**Finding the pressure that gives LiNbO3 (R3c) the wanted mean nearest-neighbour distance**

We seek the pressure at which LiNbO3 (R3c) attains a mean nearest-neighbour distance of 1.9076 Å to within 0.0009 Å, determining it through PBEsol calculations in Quantum ESPRESSO 7.5. Only the settings 0, 1.5, 3 and 6 GPa are accessible to the calculations, which restricts the comparison to these points.

At 0 GPa, the initial calculation yields 1.9169 Å. The result so far was too high, and since pressure usually brings the atoms closer together, the next run used 3 GPa, which gave 1.9078 Å. This lies within the tolerance, and the search ended there.